This search looks for the isotropic strain at which the volume per atom of TiO2 (anatase) comes to 11.73 Å³, within 0.04 Å³. Each run uses LDA in the unnamed code. Only the values 0, +0.6, +1.2, +1.8, +2.4 and +3 % can be sampled in the calculations.

At +1.2 %, the first run gives 11.42 Å³.

The last value was too low. It is known that a stretched lattice has more volume per atom. This points to +2.4 % as the next setting. The run gave 11.83 Å³.

The target lies between the results at +1.2 % and +2.4 %. The next run is at +1.8 %, between the two. It gives 11.62 Å³.

We found no setting that fits. +1.8 % and +2.4 % are neighbouring settings, and their results bracket the target of 11.73 Å³. Both fall outside the tolerance. +2.4 % gives the closest value, 11.83 Å³. A straight line between the two results meets the target at about +2.11 %.